The question addressed was which of 12 crystals that contain aluminium attains a shear modulus of 18.4 GPa, within 4.0 GPa. The shear modulus was calculated successively for single candidates, using PET-OMat-S+D3(BJ) with UPET 0.3.1.

The table below gives the mean nearest-neighbour distance of each candidate, as obtained in earlier calculations.

| candidate | mean nearest-neighbour distance (Å) |
|---|---|
| Al4In8SbAsP10 (Cm) | 2.45 |
| AlGaIn3Sb5 (Cm) | 2.71 |
| AlInSbAs (P3m1) | 2.61 |
| Al4GaAs5 (R3m) | 2.45 |
| Al2CuAgTe4 (I-42m) | 2.60 |
| AlIn3N4 (P-43m) | 2.01 |
| AlInSe3 (R3c) | 2.56 |
| YSc4Al2N7 (R3m) | 2.19 |
| Sc2AlInN4 (R-3m) | 2.19 |
| AlGaPN (P3m1) | 2.06 |
| Al4Sb3As (P-43m) | 2.56 |
| AlGa4InSb6 (R3) | 2.67 |

Earlier results for crystals that contain aluminium show that those with a larger mean nearest-neighbour distance mostly have a lower shear modulus. This is used to guide the choice of candidates. The calculations began with AlInSbAs, whose shear modulus came out as 25.2 GPa. The value exceeds the target. Accordingly, AlGa4InSb6, whose mean nearest-neighbour distance is larger at 2.67 Å, was calculated next and yielded 25.3 GPa. Contrary to the rule of thumb, the result for AlGa4InSb6 departed from the target. The mean nearest-neighbour distance alone is thus insufficient as a guide, and the search was continued. Since the last result was too high, a candidate with a larger mean nearest-neighbour distance was taken. For AlGaIn3Sb5 (2.71 Å), 21.3 GPa was obtained. The target of 18.4 GPa is thus met within the tolerance, and the search is concluded after three runs.